**Ga3In2As5 (Imm2): adjusting biaxial strain in the (001) plane to obtain a required volume per atom**

For Ga3In2As5 (Imm2), the question is which biaxial strain in the (001) plane yields a volume per atom of 26.49 Å³, within 0.04 Å³. The answer is sought through MACE-MPA-0 calculations performed with MACE. Calculations are available only at the following settings: 0, +1, +2 and +3 %.

The search begins at 0 %, which gives 26.06 Å³. At this stage the result is too low. It is known that stretching a crystal usually gives it more volume. The search therefore moves to +1 %, where the value is 26.24 Å³.

A linear estimate from the last two results places the target near +2.4 %. At +2 %, the closest setting available, the value is 26.41 Å³. The direction was correct, though the step was too small. At +3 %, further on, the value is 26.60 Å³. Although the target of 26.49 Å³ lies between the results for the neighbouring settings +2 % and +3 %, neither is within the tolerance. The closest result belongs to +2 %, namely 26.41 Å³. By linear interpolation, the target would be reached at approximately +2.4 %.